Searching over pressure for a target mean nearest-neighbour distance in NbB2 (P6/mmm)

I looked for the pressure at which NbB2 (P6/mmm) has a mean nearest-neighbour distance of 2.001 Å, allowing 0.001 Å either way, and used PBE in VASP for every run. Runs can be done at 0, 2.5, 5 and 10 GPa and at no other setting.

At 0 GPa, the first run gave 2.012 Å.
At this point the result was too high. It is known that pressure usually brings the atoms closer together, and that told me which side to search on. The next setting was 5 GPa, with a result of 2.001 Å.
Since this lies within the tolerance, no further runs were needed. The search took two runs in total.